This workflow searches for the biaxial strain in the (001) plane that brings the mean nearest-neighbour distance of Ga2SbP (P-4m2) to 2.484 Å (tolerance 0.001 Å). Each run is a PET-MAD-S 1.6 calculation in UPET 0.3.1. Only the settings 0, +0.5, +1 and +1.5 % are available for runs in this workflow.

Starting at 0 % gives a value of 2.468 Å. At this point the result is too low. It is known that stretching a crystal usually moves its atoms apart, so the search moves to +1 %, obtaining 2.479 Å. A straight line through the last two runs reaches the target at about +1.45 %. The nearest available setting is +1.5 %, which gives 2.484 Å. As this falls within the tolerance, the search is complete after three runs.